# Finding the strain along [010] under uniaxial stress that gives Ta3WMo2 (Amm2) a set volume per atom

Using the unnamed code with r2SCAN, we change the strain along [010] under uniaxial stress for Ta3WMo2 (Amm2) until its volume per atom lies within 0.01 Å³ of 16.68 Å³. The available settings are -2.25, -1.5, -0.75 and 0 %, and no others.

The run at 0 % comes first and returns 16.73 Å³. The current result is too high. Because stretching a crystal usually gives it more volume, the step goes to -1.5 %. It gives 16.65 Å³. A straight line through the last two results points to roughly -0.94 %. We take -0.75 %, the nearest setting available, and get 16.69 Å³. The result is close enough to 16.68 Å³, and the search ends here.